## Matching a wanted minimum direct gap within a set of crystals of space group P3m1

Among 9 crystals of space group P3m1, we look for one whose minimum direct gap is 1.4 eV, to within 0.1 eV. Each candidate is calculated separately with PBEsol+D3, using GPAW 26.7.0. Before starting, it helps to recall the mean nearest-neighbour distance of the candidates, known from earlier calculations:

```
candidate  mean nearest-neighbour distance (Å)
Ga3AlN4                                  1.935
SnSeS                                    2.623
Al2AsP                                   2.392
CdZnS2                                   2.351
AlGaInP3                                 2.388
AlGa3Sb4                                 2.635
Al3Sb2As                                 2.549
Ga4Se3S                                  2.421
Al3AsP2                                  2.373
```

Earlier results for crystals of space group P3m1 show that those with a larger mean nearest-neighbour distance mostly have a smaller minimum direct gap. We use this to guide the choice of candidates.

The first candidate is SnSeS, and its minimum direct gap comes out as 1.2 eV. We are below the target, and a crystal with a smaller mean nearest-neighbour distance comes next: Al3Sb2As, at 2.549 Å. Its result is 0.5 eV. The calculation for Al3Sb2As moved away from the target. This shows that the mean nearest-neighbour distance is not the only thing that counts, and we continue. We are below the target, and a crystal with a smaller mean nearest-neighbour distance comes next: CdZnS2, at 2.351 Å. Its result is 1.4 eV. The result lies within the tolerance, which makes this the crystal sought. No further candidates need to be checked.